Target: a lattice parameter a of 4.17 Å for MgPbTeSe (P3m1), to within 0.01 Å. Variable: pressure. Calculations: revTPSS, VASP. Calculations are available only at 0, 1.5, 3 and 4.5 GPa.

Starting at 0 GPa, the value obtained is 4.31 Å. It is known that pressure usually shortens the lattice parameters. As the value so far is too high, the search continued with 1.5 GPa. The result was 4.24 Å. A straight line through the last two results puts the target near 3.0 GPa. At 3 GPa, the nearest setting available, the value is 4.17 Å. The deviation from the target 4.17 Å is within the tolerance, so the search stops here.